Finding the pressure that gives Sn2TeS (P4/mmm) a desired lattice parameter a

The question addressed here is at which pressure the lattice parameter a of Sn2TeS (P4/mmm) reaches 4.305 Å, within 0.006 Å, and it is answered by PBE calculations in the unnamed code. Calculations are available only at 0, 0.5, 1 and 2 GPa, so the answer can be given only in terms of these settings.

The search begins at 0 GPa, where the calculation yields 4.349 Å. The present value is too high. Given that pressure usually shortens the lattice parameters, the appropriate step is towards 1 GPa, and the run at that setting returned 4.319 Å. The last step went in the right direction but not far enough, so the next run is made further on, at 2 GPa, giving 4.288 Å. The search ends without a setting that meets the tolerance. The target of 4.305 Å lies between the results at the neighbouring settings 1 GPa and 2 GPa, yet neither comes close enough, the nearer being 1 GPa with 4.319 Å. A straight line between the two results would reach the target at about 1.45 GPa.